This study addressed the thickness of a film with (001) faces required for a work function of 4.580 eV in FeCo (Imma), within 0.005 eV. The work function was calculated with PBE using SIESTA 5.4.2. Structural relaxation had been performed beforehand with PBEsol. Only the settings 4, 7.9, 11.9 and 15.9 Å were available for the calculations.

At 15.9 Å, the initial run resulted in 4.672 eV. With the first result too high at an end of the available range, all remaining candidates lay on a single side. 11.9 Å was tried next and gave 4.665 eV. The last step went in the right direction but not far enough, so the next run was made further on, at 4 Å. It gave 4.578 eV. This met the target of 4.580 eV within the tolerance, completing the search after three runs.